We seek, among 8 crystals of space group P-6m2, one whose effective electron mass is 0.52 mₑ within 0.01 mₑ, calculating the effective electron mass of one candidate at a time with r2SCAN in VASP. All structures were first relaxed with PBE. Earlier calculations give the following values of band gap for the candidates.

| candidate | band gap (eV) |
|---|---|
| AlGaIn2O6 | 2.187 |
| SnSiO4 | 3.305 |
| SiGeO4 | 4.680 |
| Ga3InN4 | 1.112 |
| Al3InN4 | 2.551 |
| SiCO4 | 6.137 |
| Y2GaInO6 | 2.679 |
| InB3N4 | 0.374 |

In earlier results for crystals of space group P-6m2, the effective electron mass is mostly larger where the band gap is larger. This is used to select among the candidates.

Run 1, Ga3InN4: 0.12 mₑ.

Too low. Next candidate, larger in band gap: SiGeO4 (4.680 eV), with 0.52 mₑ.

0.52 mₑ for SiGeO4 is within the tolerance. Search finished after two runs.